Finding the biaxial strain in the (0001) plane that gives AlAg (R-3m) a target Fermi velocity

We search for the biaxial strain in the (0001) plane that sets the Fermi velocity of AlAg (R-3m) to 10.157 ×10⁵ m/s within 0.006 ×10⁵ m/s. Each run uses PBE in FLEUR. The geometries come from an earlier relaxation with PBEsol. Calculations are available only at -1.2, 0, +1.2 and +2.4 %.

We begin with -1.2 %, which gives 9.851 ×10⁵ m/s.
Starting from the end of the range gives a value that falls short of the target. All remaining settings lie on one side. The next choice is +1.2 %, giving 10.140 ×10⁵ m/s.
We are moving in the right direction. The step was too small, so we try +2.4 %. The result is 10.154 ×10⁵ m/s.
It matches 10.157 ×10⁵ m/s within the tolerance. The search ends after three runs.